Selection from crystals of three elements by density

Among 13 crystals of three elements, one with a density of 5.4 g/cm³, within 0.2 g/cm³, was sought. Each candidate was calculated in turn with r2SCAN in VASP 6.6.1.

For all candidates the mean atomic mass was known in advance:

| candidate | mean atomic mass (u) |
|---|---|
| MgCu7O8 (Cm) | 37.32 |
| HfRhGe (P-62m) | 118.01 |
| LiTa2O5 (Pnma) | 56.10 |
| CdSn2As2 (R-3m) | 99.93 |
| LaVO3 (R-3c) | 47.57 |
| Hf2TiC3 (P-3m1) | 73.48 |
| Pb2NCl (R-3m) | 115.96 |
| Ti3CdC (Pm-3m) | 53.60 |
| TaSi2C3 (I-4m2) | 45.53 |
| KTaO3 (R-3) | 53.61 |
| Hg2TeS (R3m) | 140.21 |
| MgCuO2 (P2_1/m) | 29.96 |
| Co3IrSi8 (Cmmm) | 49.47 |

For crystals of three elements, a higher mean atomic mass had mostly gone with a higher density in earlier results, and this was used to decide which candidate to try.

The first candidate was HfRhGe, with a density of 12.1 g/cm³.

Since the value exceeded the target, MgCuO2, with its lower mean atomic mass of 29.96 u, was taken next, giving 5.1 g/cm³.

By a straight line through the last two points, the target lay at a mean atomic mass of about 33.73 u. Among the remaining candidates MgCu7O8 was nearest (37.32 u) and gave 5.5 g/cm³.

This one fell within the tolerance and was taken as the result of the search for 5.4 g/cm³.